### Screening of crystals that contain tin for a prescribed minimum direct gap

Among 10 crystals that contain tin, a crystal with a minimum direct gap of 2.56 eV (tolerance 0.09 eV) is sought. Each candidate is calculated separately with LDA in FLEUR. Structures used in these calculations had been relaxed with PBEsol. Each candidate is listed with its mean atomic mass, which does not need to be calculated.

```
candidate,mean atomic mass (u)
ZnSnBi2O6 (R3),69.8
Zr2AuRhSn2 (R3m),120.0
HfTiSn2O8 (I-42m),49.3
Rb2SnBr6 (Fm-3m),85.5
BaSnO3 (cubic perovskite),60.8
K2SnBr6 (Fm-3m),75.1
Si3SnC4 (P3m1),31.4
Hf4SnO10 (C2/m),66.2
HfSn3O8 (Cmmm),55.2
SnF2 (fluorite),52.2
```

Earlier results for crystals that contain tin show that those with a higher mean atomic mass mostly have a smaller minimum direct gap. This guides the choice of candidates.

For HfSn3O8, the first crystal calculated, the minimum direct gap comes out as 1.79 eV.

To raise the result, Si3SnC4 is chosen, whose mean atomic mass is lower (31.4 u). Its value is 2.56 eV.

The value lies within the tolerance around the target of 2.56 eV, so this crystal is the one sought.